### Searching among crystals that contain oxygen for a crystal with a chosen volume per atom

This search looks among 10 crystals that contain oxygen for a volume per atom of 8.267 Å³ within 0.200 Å³. Each candidate is calculated in turn with rSCAN in VASP. Known values of mean atomic mass for the candidates are collected below.

| candidate | mean atomic mass (u) |
|---|---|
| Si3GeO8 (C2/m) | 23.7 |
| FeSbO3 (P4mm) | 45.1 |
| LiCoO2 (P4/mmm) | 24.5 |
| HfTiPb2O6 (R3m) | 73.7 |
| HgPt3O6 (Cmmm) | 88.2 |
| Si2GeSnO8 (P1) | 31.3 |
| BaSrTa2O6 (Fm-3m) | 68.3 |
| Zr2TiO6 (P-3m1) | 36.3 |
| AlHO2 (Pnma) | 15.0 |
| GaInBi2O6 (P-6m2) | 69.8 |

For crystals that contain oxygen, earlier results indicate that volume per atom is mostly larger where mean atomic mass is higher. The search uses this to pick candidates.

1. Starting with Zr2TiO6, the calculation gives 10.377 Å³.
2. Since the result is too high, AlHO2 is chosen next for its lower mean atomic mass of 15.0 u, and it gives 7.270 Å³.
3. Next, Si3GeO8 is chosen, since its mean atomic mass of 23.7 u lies nearest to the 21.8 u given by a straight line through the last two results. It gives 8.129 Å³.

Here the result is within the tolerance around the target 8.267 Å³, so this is the crystal sought.